At which strain along [010] under uniaxial stress does the volume per atom of Si3SnO8 (C2) come to 15.005 Å³, within 0.040 Å³? Runs with rigid-ion Morse in LAMMPS were made to find out. The set of settings was fixed in advance at -1.5, 0, +1.5 and +3 %, so runs could be made at these values only.

The search began at −1.5 %, which gave 14.568 Å³. So far the value had been too low. It is known that stretching a crystal usually gives it more volume. On that basis 0 % was chosen next, and it gave 14.771 Å³. The last two runs, joined by a straight line, met the target near +1.7 %. The next run used +1.5 %, as near as was available, and gave 15.014 Å³. The value lay within the tolerance, which ended the search.